Goal: find among 11 crystals of space group I-42m one with a band gap of 1.0 eV within 0.2 eV. Candidates are calculated one after another using HSE03 in VASP 6.6.1. Geometry relaxation was done separately, using PBEsol. The mean atomic mass is already known for every candidate:

```json
[
  {"candidate": "AlInTl2Se4", "mean atomic mass (u)": 108.31},
  {"candidate": "MnIn2SnTe4", "mean atomic mass (u)": 114.21},
  {"candidate": "K2AlInTe4", "mean atomic mass (u)": 91.30},
  {"candidate": "Zr2HfTiO8", "mean atomic mass (u)": 44.73},
  {"candidate": "ZnCu2GeSe4", "mean atomic mass (u)": 72.62},
  {"candidate": "ZnCu2SiSe4", "mean atomic mass (u)": 67.06},
  {"candidate": "TiAg4S4", "mean atomic mass (u)": 67.51},
  {"candidate": "AlIn3P4", "mean atomic mass (u)": 61.92},
  {"candidate": "KScTi2O6", "mean atomic mass (u)": 27.58},
  {"candidate": "Zr2HfSiO8", "mean atomic mass (u)": 43.08},
  {"candidate": "Cu2ZnSnSe4", "mean atomic mass (u)": 78.38}
]
```

For crystals of space group I-42m, earlier results link mean atomic mass and band gap. A higher mean atomic mass mostly means a smaller band gap. The next candidate is chosen on that basis. Starting candidate: MnIn2SnTe4, with 0.0 eV. That is too low. Next comes a crystal with a lower mean atomic mass: K2AlInTe4, at 91.30 u. It gives 1.9 eV. Drawing a straight line through the last two results gives a mean atomic mass of about 102.15 u. AlInTl2Se4, at 108.31 u, is the nearest candidate left. Its result is 0.9 eV. This is the crystal the search was for. The search ends.